# Density of states near the Fermi level across films that contain zirconium: finding a crystal with a set value

Using SIESTA and LDA, the density of states near the Fermi level of 13 films that contain zirconium is calculated candidate by candidate until one reaches 0.96 states/eV per atom within 0.03 states/eV per atom.

Earlier calculations give the following values of mean nearest-neighbour distance for the candidates.

```
candidate       crystal structure                     film  mean nearest-neighbour distance (Å)
Zr2AlNi(001)                    –   8 Å, Al at the surface                                2.546
Zr9Si4As2(100)                  –  11 Å, As at the surface                                2.653
Zr2NiSi(001)                    –   8 Å, Si at the surface                                2.517
ZrAg(001)                  P4/nmm                    6.5 Å                                2.837
Zr3CN2(001)                  Immm                    9.9 Å                                2.211
ZrNi(001)                       –   8 Å, Ni at the surface                                2.494
Zr3Si2(100)                     –  11 Å, Si at the surface                                2.605
Zr9Si4C2(100)                   –   11 Å, C at the surface                                2.396
Zr9Ga2Si4(100)                  –  11 Å, Ga at the surface                                2.641
ZrIr3(111)             Cu3Au type                    6.9 Å                                2.705
Zr2NiPt(001)                    –   8 Å, Pt at the surface                                2.602
ZrAlRh2(110)                    –   8 Å, Zr at the surface                                2.563
ZrTiSi2(100)               Pmn2_1                    9.2 Å                                2.484
```

Among films that contain zirconium, earlier results show that the density of states near the Fermi level is mostly higher where the mean nearest-neighbour distance is larger. This rule guides the search.

1. The first candidate is Zr2NiPt(001), whose density of states near the Fermi level comes out as 0.91 states/eV per atom.
2. Too low, then. Next is Zr3Si2(100), whose mean nearest-neighbour distance of 2.605 Å is larger, and it yields 0.99 states/eV per atom.

Here we have found the crystal in question, and no further run is needed.